### Share of Pb replaced by Ge and the longitudinal speed of sound of Mg2Pb (antifluorite)

At which share of Pb replaced by Ge does the longitudinal speed of sound of Mg2Pb (antifluorite) reach 4.353 km/s, within 0.090 km/s? Calculations with PET-OMAD-S in UPET 0.3.1 answer this. Only the settings 0, 25, 50, 75 and 100 % are available for runs.

At 75 %, the first run yields 4.841 km/s.

This lies above the target. To learn which way to go, a second run follows at 25 %. It yields 3.808 km/s.

Drawing a straight line through the last two results gives about 51 %. The run at 50 %, the nearest setting, yields 4.333 km/s.

The value falls within the tolerance. The search took three runs in all.